This section searches 11 zinc-doped crystals for a substitution energy of 3.7 eV, with a tolerance of 0.1 eV. The substitution energy is calculated for each candidate in turn, with MACE-MPA-0 in MACE.

The table below lists the distance to the site's neighbours of every candidate, taken from earlier calculations.

| candidate | crystal structure | defect | mean distance to neighbours (Å) |
|---|---|---|---|
| ScAlIn2O6 | R3 | Zn-doped, cell of 40 atoms | 2.1270 |
| Ga2In6As7P | Pm | Zn-doped, cell of 32 atoms | 2.5068 |
| GaB5As3P3 | P3m1 | Zn-doped, cell of 36 atoms | 2.2605 |
| Ag6SnSb | Pmm2 | Zn-doped, cell of 32 atoms | 2.9465 |
| CoTe2 | Pnnm | Zn-doped, cell of 24 atoms | 2.7628 |
| Al3CoNi2 | P-3m1 | Zn-doped, cell of 36 atoms | 2.5942 |
| BN | – | Zn-doped, sheet, cell of 32 atoms | 1.8340 |
| ScGaCu2O4 | P-3m1 | Zn-doped, cell of 32 atoms | 2.1644 |
| Al3Ga4As7 | C2 | Zn-doped, cell of 28 atoms | 2.4736 |
| AlGa2As3 | Imm2 | Zn-doped, cell of 30 atoms | 2.4704 |
| GeTe | R3m | Zn-doped, cell of 32 atoms | 3.1623 |

For zinc-doped crystals, earlier results suggest that the substitution energy is mostly lower where the distance to the site's neighbours is larger. The choice of candidates follows this trend.

The calculation for Zn-doped AlGa2As3, the first candidate, gives 0.4 eV.

To bring the value up, a crystal with a smaller distance to the site's neighbours is chosen: Zn-doped BN, at 1.8340 Å. It gives 3.7 eV.

This crystal is the one that was looked for, so the search ends after two runs.